A target uniaxial stress for Rb2Mg2BiSb (P4mm) and the strain along [001] under uniaxial stress that yields it

We vary the strain along [001] under uniaxial stress for Rb2Mg2BiSb (P4mm). The goal is a uniaxial stress of 0.355 GPa, within 0.050 GPa. The calculations use PET-MAD-S 1.6 in UPET. The runs are limited to -2, -1, +1 and +2 %.

The first run is at +1 %. It gives 0.210 GPa. So far the result is too low. Since more stretching needs more tensile stress, we move to +2 %. The result is 0.445 GPa. The target, 0.355 GPa, falls between the results for +1 % and +2 %. No setting lies between these two. Neither result is close enough. The best available is +2 %, which gives 0.445 GPa. Linear interpolation puts the target at about +1.6 %.